# Target density in crystals that contain copper

This search looks for a density of 5.5 g/cm³, within 0.2 g/cm³, among 13 crystals that contain copper. Each candidate is calculated in turn, using PBE in VASP.

Known mean atomic mass of each candidate:

| candidate | structure | mean atomic mass (u) |
|---|---|---|
| SrCuN | P6_3/mmc | 55.1 |
| Al2NiCu | P4mm | 44.1 |
| Cu2Ru3 | P-3m1 | 86.1 |
| NbCu | WC type | 78.2 |
| CdNi2Cu2Ge | P-6m2 | 71.6 |
| CoCu3 | Fm-3m | 62.4 |
| Mg2ZnCu3 | R-3m | 50.8 |
| Sc3Cu2Ru | P-3m1 | 60.5 |
| TiAlInCu | P4mm | 63.3 |
| V6CoCu | P-6m2 | 53.5 |
| CoCuAu2Pd2 | Pm | 121.5 |
| CuSO4 | I-4 | 26.6 |
| InCu2 | Amm2 | 80.6 |

The search relies on a rule for crystals that contain copper. From earlier results, those with a higher mean atomic mass mostly show a higher density.

The search begins with CoCuAu2Pd2, which gives 13.3 g/cm³.

The result is above the target. Next is Mg2ZnCu3, whose mean atomic mass is lower, at 50.8 u. It gives 5.6 g/cm³.

This is the crystal the search looked for.